Setting the lattice parameter a of Bi2Sb2Te5S (C2/m) through the share of Te replaced by Se

The share of Te replaced by Se is sought at which the lattice parameter a of Bi2Sb2Te5S (C2/m) reaches 19.64 Å, within 0.06 Å. This is answered by calculations with PBE+D3(BJ) in Quantum ESPRESSO. Available settings: 0, 20, 60, 80 and 100 %. No other settings can be run.

A first run at 0 % gives 19.97 Å. Too high a value was returned by the first run. That run had been made at an extreme setting. For this reason the remaining candidates all lie on one side, and 20 % is taken next. The result is 19.62 Å. With this, the tolerance is met after two runs. No further runs are made. Interpolated between runs, the exact value 19.64 Å would lie at about 18.9 %.